Task: search 11 sheets that contain selenium for an electron affinity of 4.446 eV within 0.060 eV, running r2SCAN+D3(BJ) in GPAW for one candidate at a time. The geometries come from an earlier relaxation with another method, PBE+D3(BJ). Start from band gap, known for each candidate from earlier calculations.

\begin{tabular}{lrr}
\hline
candidate & form & band gap (eV) \\
\hline
Bi2TeSe2 & 2 layers & 0.978 \\
Sb2Se3 & single layer & 0.830 \\
GaSe & parallel, Se over Se & 2.164 \\
InSe & turned 180°, Se over a hollow & 1.399 \\
BiSbTeSe2 & single layer & 1.194 \\
Al2SeS & 2 layers & 2.068 \\
Bi2Se3 & 3 layers & 0.596 \\
GeSnSe4 & 3 layers & 0.220 \\
GeSnSe2S2 & single layer & 0.469 \\
GeSn2Se6 & single layer & 0.605 \\
Bi2Te2Se & 2 layers & 0.710 \\
\hline
\end{tabular}

Use the trend found earlier for sheets that contain selenium: a larger band gap mostly means a smaller electron affinity. The first candidate is Bi2Se3, with an electron affinity of 5.056 eV. Since the value is too high, BiSbTeSe2 follows, its band gap being larger at 1.194 eV. It yields 4.557 eV. A straight line through the last two results puts the target at a band gap of about 1.327 eV. Of the crystals left, InSe comes nearest (1.399 eV), and it gives 4.484 eV. This is the crystal sought, found after three runs.